**Screening crystals that contain potassium by maximum zone-centre phonon frequency without LO shift**

The question here is which of 14 crystals that contain potassium has a maximum zone-centre phonon frequency without LO shift of 337.7 cm⁻¹, within 30.0 cm⁻¹. We calculate the maximum zone-centre phonon frequency without LO shift one candidate at a time, with PBEsol in the unnamed plane-wave code.

For reference, the candidates and their volumes per atom from earlier calculations are:

```
candidate           volume per atom (Å³)
KIn2Cl3 (Immm)                      30.8
KNaMnCl6 (P312)                     27.9
KAs4IO6 (P6/mmm)                    18.4
KLuZnH6 (P3m1)                       9.9
K2Al2Sb2O7 (P-3m1)                  17.2
K2Na3Cl5 (I4/mmm)                   25.7
KTl2AsO4 (I-42m)                    19.2
KLiTa2O6 (R32)                      12.0
KLaMoO4 (P4/nmm)                    14.5
KBi4IO6 (P6/mmm)                    25.3
K3NaSe2O8 (P-3m1)                   15.9
KYF4 (R-3m)                         15.7
K2NbVO6 (Pm)                        13.8
K2SiF6 (Fm-3m)                      14.7
```

Among crystals that contain potassium, a larger volume per atom has mostly gone with a lower maximum zone-centre phonon frequency without LO shift in earlier results, and the search uses this to choose candidates.

First up is KLaMoO4. The calculation gives a maximum zone-centre phonon frequency without LO shift of 754.2 cm⁻¹. That is too high, so we move to a crystal with a larger volume per atom: KBi4IO6, at 25.3 Å³. It gives 659.5 cm⁻¹. Too high, so we pick a candidate with a larger volume per atom. KIn2Cl3 has 30.8 Å³ and gives 143.3 cm⁻¹. From the last two results, a linear estimate gives a volume per atom of about 28.7 Å³. KNaMnCl6, at 27.9 Å³, is the closest remaining candidate, and the calculation gives 338.6 cm⁻¹. This is the crystal we were looking for, and the search ends here.